Setting the Fermi velocity of Ca (fcc) by adjusting the biaxial strain in the (001) plane

At what biaxial strain in the (001) plane does Ca (fcc) get a Fermi velocity of 3.373 ×10⁵ m/s, within 0.010 ×10⁵ m/s? Calculations with PBEsol in the unnamed plane-wave code answer that. As for the grid, it covers -4.5, -3, -1.5 and 0 % and nothing in between, since no other settings could be run.

A first run at 0 % yields 3.621 ×10⁵ m/s. With the first run at the end of the range already too high, the search could only move one way. Running -1.5 % gave 3.594 ×10⁵ m/s.

Since the change was in the right direction but too small, -4.5 % comes next, with 3.374 ×10⁵ m/s. With that, the target is met within tolerance and no further runs are needed.